### Setting the biaxial strain in the (10-10) plane to obtain a target density for Nb5C2N3 (R-3m)

We want to know the biaxial strain in the (10-10) plane for which the density of Nb5C2N3 (R-3m) comes to 8.04 g/cm³ within 0.01 g/cm³. Calculations with PBE, carried out in VASP, will tell us. For this task, the runs have been set up at -1, -0.5, 0, +0.5 and +1 % and at no other settings.

Our first run is at 0 %, and it comes out at 8.00 g/cm³.

Since the value is too low and stretching a crystal usually lowers its density, there is no need to test settings on the other side. The next run, at -1 %, produces 8.09 g/cm³.

A linear estimate from the last two runs puts the target at roughly -0.44 %. The nearest setting available is -0.5 %, which gives 8.04 g/cm³.

That is close enough to the target of 8.04 g/cm³, and the search stops after three runs.